This section asks which of 12 crystals that contain silicon reaches an estimated Vickers hardness of 10.5 GPa, to within 0.5 GPa. Candidates are calculated one by one with r2SCAN in the unnamed code.

The formation energy of each candidate is known from earlier calculations. The following table lists these values.

| candidate | formation energy (eV/atom) |
|---|---|
| Si13Sn (R3) | 0.0350 |
| SiGe (P2_1) | 0.0115 |
| Si7Ge (P-43m) | 0.0039 |
| Si3Ge3N8 (C2) | −0.6425 |
| Si4GeSn (P3m1) | 0.1073 |
| Si2GeSn (P31m) | 0.0916 |
| Si6Ge5Sn (P31m) | 0.0541 |
| Si9Ge2Sn (Cm) | 0.0507 |
| Si5Ge6Sn (C2) | 0.0382 |
| Si4SnC5 (I-4m2) | −0.0652 |
| SiGe7 (Pmn2_1) | 0.0247 |
| Si6GeSn5 (P31m) | 0.1242 |

Earlier results for crystals that contain silicon show that those with a higher formation energy mostly have a lower estimated Vickers hardness. This guides the choice of candidates.

Si9Ge2Sn is calculated first. The result is 9.3 GPa.

A result that is too low calls for a lower formation energy. The candidate Si7Ge has 0.0039 eV/atom. It yields 10.2 GPa.

The target was 10.5 GPa, and this result lies within the tolerance. This crystal is therefore the one that was sought.